### Searching films with (001) faces that contain oxygen for a given electron affinity

Find which of 11 films with (001) faces that contain oxygen has an electron affinity within 0.200 eV of 2.587 eV. Each candidate is calculated in turn, using SCAN in VASP 6.6.1. The crystal structures had previously been relaxed with PBE.

From earlier calculations, the band gaps of the candidates are as follows.

```json
[
  {"candidate": "Si2Ge3O10(001)", "crystal structure": "–", "film": "7 Å, Si at the surface", "band gap (eV)": 1.0},
  {"candidate": "MgO(001)", "crystal structure": "rock salt", "film": "17.0 Å", "band gap (eV)": 4.2},
  {"candidate": "ZrHfO4(001)", "crystal structure": "P2_1/c", "film": "10.8 Å", "band gap (eV)": 4.0},
  {"candidate": "CaWO4(001)", "crystal structure": "I4_1/a", "film": "5.8 Å", "band gap (eV)": 4.6},
  {"candidate": "TaNO(001)", "crystal structure": "P2_1/c", "film": "10.3 Å", "band gap (eV)": 2.1},
  {"candidate": "GeO2(001)", "crystal structure": "P4_2/mnm", "film": "7.3 Å", "band gap (eV)": 0.8},
  {"candidate": "Hf2Ge3O10(001)", "crystal structure": "–", "film": "7 Å, Hf at the surface", "band gap (eV)": 1.9},
  {"candidate": "PbCO3(001)", "crystal structure": "Pnma", "film": "17.1 Å", "band gap (eV)": 3.7},
  {"candidate": "Ti2Ge3O10(001)", "crystal structure": "–", "film": "7 Å, Ti at the surface", "band gap (eV)": 1.9},
  {"candidate": "TiO2(001)", "crystal structure": "Pbcn", "film": "9.9 Å", "band gap (eV)": 2.9},
  {"candidate": "ZrO2(001)", "crystal structure": "I4_1/amd", "film": "13.5 Å", "band gap (eV)": 3.6}
]
```

Earlier results for films with (001) faces that contain oxygen show that those with a larger band gap mostly have a smaller electron affinity. This guides the choice.

The calculation for TiO2(001), taken first, gives 4.461 eV. Since the value exceeds the target, we choose a larger band gap: MgO(001) (4.2 eV), which gives 1.290 eV. The linear estimate for the band gap is about 3.7 eV. The nearest candidate left is PbCO3(001) (3.7 eV), giving 2.639 eV. Result: PbCO3(001) gives 2.639 eV, which meets the target. Three runs were needed in all.